Selecting a crystal with a target minimum direct gap from crystals that contain rubidium

From 14 crystals that contain rubidium, a crystal with a minimum direct gap of 3.672 eV, within 0.200 eV, was sought. Each candidate was calculated individually with r2SCAN in VASP 6.6.1.

The table below lists the mean atomic mass, known in advance for each candidate.

```
candidate,structure,mean atomic mass (u)
RbK2BiCl6,Fm-3m,59
Rb2Li2Br2O,I4/mmm,52
Rb2KNbO8,I-42m,36
CsRbAl2Cl6,F-43m,49
RbYBr2Cl2,R3m,68
RbK2BiF6,Fm-3m,49
Rb2SnF6,Fm-3m,45
CsRbSn2Br6,P4/mmm,94
RbBe2BO3F2,R32,22
Rb2CaH4,I4/mmm,31
RbAuSe,Cmcm,120
RbSe3Br,R3m,80
CsRbTl2Cl6,F-43m,84
Cs3RbLi2In2I12,R3m,113
```

For crystals that contain rubidium, previous results indicated that a higher mean atomic mass was mostly accompanied by a smaller minimum direct gap. This trend was used to choose the next candidate.

1. The first candidate was CsRbAl2Cl6, for which the minimum direct gap came out as 2.809 eV.
2. Since the value fell short of the target, the next candidate had a lower mean atomic mass. This was Rb2KNbO8 (36 u), which gave 3.508 eV.

This crystal met the requirement, and the search ended after two runs.